Suppose a density of 5.76 g/cm³ is required, within 0.20 g/cm³. Which of 11 crystals that contain nitrogen provides it? We calculate candidates one at a time, using MACE with MACE-MPA-0.

The candidates, with their known mean atomic mass, are:

<table>
<tr><th>candidate</th><th>structure</th><th>mean atomic mass (u)</th></tr>
<tr><td>Sr2N</td><td>R-3m</td><td>63</td></tr>
<tr><td>ScGaIn4N6</td><td>C2/m</td><td>55</td></tr>
<tr><td>Ga3In2N5</td><td>R3m</td><td>51</td></tr>
<tr><td>Nb2CN</td><td>P-6m2</td><td>53</td></tr>
<tr><td>HfTaN2</td><td>P4/mmm</td><td>97</td></tr>
<tr><td>Hf4VCr2N7</td><td>C2/m</td><td>69</td></tr>
<tr><td>TaFeN2</td><td>P-6m2</td><td>66</td></tr>
<tr><td>Nb2VCN2</td><td>Amm2</td><td>46</td></tr>
<tr><td>Al2In2AsN3</td><td>P3m1</td><td>50</td></tr>
<tr><td>Al2GaIn3N6</td><td>Cm</td><td>46</td></tr>
<tr><td>Zr3CN2</td><td>P-3m1</td><td>52</td></tr>
</table>

Earlier results for crystals that contain nitrogen show that those with a higher mean atomic mass mostly have a higher density. This guides the choice of the next candidate.

For TaFeN2, the first candidate, the result is 10.59 g/cm³. Too high, then. Next is Al2GaIn3N6, whose mean atomic mass of 46 u is lower, and it yields 5.74 g/cm³. Since this crystal meets the target, the search is complete after two runs.